Using RPBE in VASP, we calculate the mean nearest-neighbour distance of 12 crystals of three elements one by one until we find a mean nearest-neighbour distance of 2.570 Å within 0.040 Å. The table lists the mean atomic mass of the candidates, which is known in advance.

\begin{tabular}{lrr}
\hline
candidate & structure & mean atomic mass (u) \\
\hline
Zr6FeTe2 & P-62m & 95 \\
Zn2CdO3 & P3m1 & 49 \\
GaInSb2 & P-4m2 & 107 \\
Ti2N2O & Cmc2\_1 & 28 \\
Ga3AlAs4 & P-43m & 67 \\
CdCuS2 & P-4m2 & 60 \\
HfMoN2 & P-6m2 & 76 \\
HfWS8 & P422 & 62 \\
GaInSe2 & P4/mmm & 86 \\
AlBN2 & P-4m2 & 16 \\
PtWSi & half-Heusler & 136 \\
FeNi4Ru3 & R-3m & 74 \\
\hline
\end{tabular}

Previous results for crystals of three elements indicate that the mean nearest-neighbour distance is mostly larger when the mean atomic mass is higher. That helps us choose among the candidates.

1. We start with Ga3AlAs4 and obtain 2.505 Å.
2. As the value falls short of the target, the next candidate is chosen with a higher mean atomic mass. This is FeNi4Ru3 (74 u), which yields 2.602 Å.

The search ends here, since this is the crystal we wanted.